I searched for the thickness of a film with (100) faces at which the mean nearest-neighbour distance of Ti2O3 (Pnma) is 2.0125 Å, give or take 0.0020 Å, using SevenNet-l3i5 in SevenNet 0.13.0. For the setting itself, the options are limited to 3.9, 7.8, 11.7 and 15.6 Å.

Starting at 3.9 Å, the calculation gave 1.9628 Å. Because the starting run was at the edge of the settings and fell short, the candidates narrowed to one side. Running 11.7 Å gave 2.0033 Å.

Moving further in the same direction, to 15.6 Å, gave 2.0125 Å. This lands close enough to the target of 2.0125 Å, and the search ended after three runs.